Here we search among 10 films that contain nickel for a maximum atomic spin moment of 0.934 μB. A result within 0.100 μB counts as a match. We calculate the candidates one after another with PBE in SIESTA 5.4.2. Earlier calculations give us the density of states near the Fermi level of every candidate. These values are collected in the following table.

\begin{tabular}{lrrr}
\hline
candidate & crystal structure & film & DOS within 0.2 eV of the Fermi level (states/eV per atom) \\
\hline
NiIr2(0001) & CdI2 type & 12.8 Å & 1.5 \\
AlCoNi(11-20) & P3m1 & 3.9 Å & 1.3 \\
CoNiPd(11-20) & P3m1 & 3.9 Å & 1.4 \\
FeNiPtMo(110) & P4mm & 5.7 Å & 1.0 \\
Fe2NiO3(001) & I4/mmm & 13.0 Å & 0.7 \\
ZnAl3FeNi3(110) & P4mm & 10.3 Å & 0.7 \\
MnNi2Sn(110) & Heusler & 4.3 Å & 0.8 \\
NiPdPt2(110) & Pmmm & 8.9 Å & 1.7 \\
FeNi2(111) & – & 12 Å, Fe at the surface & 1.4 \\
Fe2Ni3Pd3(111) & – & 8 Å, Pd at the surface & 0.7 \\
\hline
\end{tabular}

Let us use what is already known about films that contain nickel. For these crystals, earlier results show that a higher density of states near the Fermi level mostly comes with a smaller maximum atomic spin moment, and this helps us decide which candidate to try.

Our first choice is Fe2NiO3(001), and the calculation gives 3.701 μB. Since the value exceeds the target, the next candidate should have a higher density of states near the Fermi level. The calculation for NiPdPt2(110), whose density of states near the Fermi level is 1.7 states/eV per atom, gives 0.932 μB. This lies close enough to 0.934 μB, so the search ends with this crystal after two runs.